ZnGeN2 (Pna2_1): thickness of a film with (100) faces required for a target minimum direct gap

The minimum direct gap of ZnGeN2 (Pna2_1) is to be brought to 0.985 eV (tolerance 0.010 eV) by varying the thickness of a film with (100) faces. Each run uses PBE in VASP. Settings that can be run are limited to 5.5, 8.3, 11 and 13.8 Å.

The first calculation, at 8.3 Å, yields 1.161 eV. With the value too high and only one run so far, the next run is at 11 Å. It gives 1.024 eV. Not yet far enough. Continuing in the same direction to 13.8 Å gives 0.991 eV. That meets the target 0.985 eV within tolerance. Search stopped after three runs.